## Selecting a crystal by band gap among crystals of space group P1

The aim is to find, among 13 crystals of space group P1, one with a band gap of 1.225 eV, within 0.100 eV. Candidates are calculated one at a time with PBE in ABINIT. Values of the formation energy from earlier calculations are collected below for all candidates.

| candidate | formation energy (eV/atom) |
|---|---|
| TaNb3P4 | -1.02 |
| Si2GeSn3O12 | -1.80 |
| Hf2TiGeO8 | -2.87 |
| ZrHf3O8 | -3.46 |
| AlGaIn8As4P6 | -0.27 |
| Al2CuAgSe2S2 | -0.69 |
| ZrTi3O8 | -3.07 |
| Ga5Sb2AsP2 | -0.28 |
| Li2In2SiGe3O12 | -1.86 |
| Li2Al2SiGe3O12 | -2.22 |
| Ga4In4As3P5 | -0.29 |
| WO3 | -2.12 |
| Cs2NaLiSiO4 | -2.05 |

Earlier results for crystals of space group P1 show that those with a higher formation energy mostly have a smaller band gap, and this guides the choice.

1. Ga4In4As3P5 is the first candidate. Its band gap is 0.289 eV.
2. Al2CuAgSe2S2 follows, as its formation energy of -0.69 eV/atom is lower and the last result was too low. The result is 1.189 eV.

This is within the tolerance of the target, so this crystal is the one sought.